For C (diamond), the ionisation energy depends on the thickness of a hydrogen-capped film with (110) faces. Using r2SCAN in GPAW 26.7.0, we search for the thickness of a hydrogen-capped film with (110) faces that gives 3.880 eV, within 0.050 eV. Consider only 3.8, 8.8, 13.8 and 18.9 Å, since runs at any other setting are not possible here.

We begin at 18.9 Å and obtain 2.952 eV. At the outermost setting the value is too low. The remaining candidates all lie on one side, and the next is 13.8 Å. This run gives 2.997 eV. The last step went the right way but not far enough. The next run is at 8.8 Å, further on, and gives 3.126 eV. The change was in the right direction but insufficient. Continuing to 3.8 Å gives 3.905 eV. This lies within the tolerance, and the search ends.